## Search over strain along [001] under uniaxial stress for a given volume per atom in MgGeO3 (C2/c)

Calculations with SevenNet-l3i5+D3(BJ) in SevenNet 0.13.0 serve to determine the strain along [001] under uniaxial stress at which MgGeO3 (C2/c) reaches a volume per atom of 11.278 Å³, within 0.010 Å³. Calculations can be carried out only at the following settings: 0, +1.5, +3 and +4.5 %.

The search starts at 0 %, which gives 11.010 Å³. So far the result is too low, and stretching a crystal usually gives it more volume. This points to +1.5 % as the next setting, which yields 11.095 Å³. Next, a linear estimate through the last two runs gives about +4.7 %, so the run is made at +4.5 %, the nearest available. It gives 11.278 Å³. Here the result falls within the tolerance, which concludes the search.

For reference, the complete set of runs is collected here in the order they were made.

```
strain (%),volume per atom (Å³)
0,11.010
1.5,11.095
4.5,11.278
```